Which of 11 crystals that contain caesium has an elastic constant C13 of 12.33 GPa, within 1.00 GPa? This is found by calculations with SevenNet-l3i5 in SevenNet 0.13.0, one candidate at a time. For each candidate, volume per atom has already been calculated. The results are given in the table.

\begin{tabular}{lr}
\hline
candidate & volume per atom (Å³) \\
\hline
Cs2RbI3 (I4/mmm) & 57.94 \\
Cs2GeSnI6 (P4/m) & 46.11 \\
CsRbClF (P4mm) & 35.61 \\
Cs2TaNbO6 (P4/mmm) & 14.37 \\
CsBiF4 (R-3m) & 20.36 \\
Cs3NbO8 (I-42m) & 20.37 \\
Cs2TiI3Br3 (R3m) & 42.03 \\
CsPbBrCl2 (P4/mmm) & 39.61 \\
Cs3CuO (P6\_3/mmc) & 39.52 \\
Cs2Zn3N2O (P6/mmm) & 29.29 \\
CsNbO3 (P4mm) & 18.95 \\
\hline
\end{tabular}

For crystals that contain caesium, earlier results indicate that a larger volume per atom mostly goes with a lower elastic constant C13. The candidates are chosen with this in mind. A first calculation is made for Cs2TiI3Br3. It gives 5.34 GPa. The result is too low. A smaller volume per atom is therefore sought. CsPbBrCl2 is chosen (39.61 Å³), and it gives 6.98 GPa. This is too low. So a crystal with a smaller volume per atom is taken next: CsRbClF, with 35.61 Å³. It gives 6.31 GPa. The result for CsRbClF does not follow the rule of thumb. It is further from the target. More than the volume per atom must matter. The search continues. Since the value is too low, a candidate with a smaller volume per atom is chosen next. This is Cs2Zn3N2O, whose volume per atom is 29.29 Å³, and its result is -1.63 GPa. The rule of thumb fails for Cs2Zn3N2O. Its result lies further from the target. The volume per atom alone is not enough. The search proceeds. Since the value is too low, the next candidate has a smaller volume per atom. That is Cs3NbO8, with 20.37 Å³. Its result is 12.23 GPa. With this crystal, the search is complete after five runs.